For BaAl4 (I4/mmm) we search for the biaxial strain in the (001) plane that gives a volume per atom of 24.48 Å³ within 0.07 Å³. Each run is a PET-MAD-S 1.6 calculation in UPET. Runs are possible only at 0, +1.5, +3 and +4.5 %.

We start at +1.5 % and get 24.06 Å³. Our last value was too low, and since stretching a crystal usually gives it more volume, we know where to look next. The run at +4.5 % gives 25.01 Å³. The linear estimate from the two latest results is about +2.8 %. At +3 %, the nearest available setting, the result is 24.53 Å³. That meets the target of 24.48 Å³ within the tolerance, so no further runs are needed.

Below is the full list of runs, in the same order as they were made.

```
strain (%)  volume per atom (Å³)
1.5                        24.06
4.5                        25.01
3                          24.53
```